## Locating a specified maximum zone-centre phonon frequency without LO shift among crystals of the WC type

Objective: identify which of 12 crystals of the WC type has a maximum zone-centre phonon frequency without LO shift of 205 cm⁻¹, within 20 cm⁻¹. The maximum zone-centre phonon frequency without LO shift is calculated with PBE in CP2K, one candidate at a time.

Volume per atom for each candidate, from earlier calculations:

```
candidate  volume per atom (Å³)
InCd                       26.0
TaAs                       17.6
HfAl                       19.7
AlPt                       15.3
TaP                        15.9
AlRu                       14.2
AlIn                       22.6
LiPd                       14.2
TaN                        10.8
CrN                         8.1
VN                          8.6
ZnAl                       16.1
```

The choice of candidate follows a trend seen in earlier results for crystals of the WC type. There, a larger volume per atom mostly comes with a lower maximum zone-centre phonon frequency without LO shift.

First run: TaN, giving 532 cm⁻¹. Since the value exceeds the target, AlIn is chosen next for its larger volume per atom of 22.6 Å³. Result: 191 cm⁻¹. This crystal meets the target of 205 cm⁻¹ within tolerance. The search ends after two runs.